To find which of 12 crystals of space group Cm came to a minimum optical phonon frequency of 30 cm⁻¹, within 4 cm⁻¹, candidates were calculated singly in VASP 6.6.1 with PBEsol.

The bulk modulus of each candidate, known from earlier calculations, was as follows.

```
candidate     bulk modulus (GPa)
AlGaSbAs                   59.25
YSc4InN6                  196.07
MgZnSe2                    55.31
K2IBrO6                    24.20
Sc2SiSnO7                 122.79
Al2GaSb2N                  73.67
Cd2MoSiO7                  97.19
Al3Ga2As3P2                76.62
ScInN2                    135.11
ZnInAgTe3                  47.53
Cs2Ge2Br3Cl3               15.73
YAl2GaN4                  160.57
```

Among crystals of space group Cm, a higher bulk modulus had mostly gone with a higher minimum optical phonon frequency in earlier results. The choice was guided by this.

For the first candidate, Al3Ga2As3P2, the result was 83 cm⁻¹. A candidate with a lower bulk modulus was needed because the result was too high. Cs2Ge2Br3Cl3, with 15.73 GPa, gave 28 cm⁻¹. The crystal therefore met the requirement, and the search stopped here.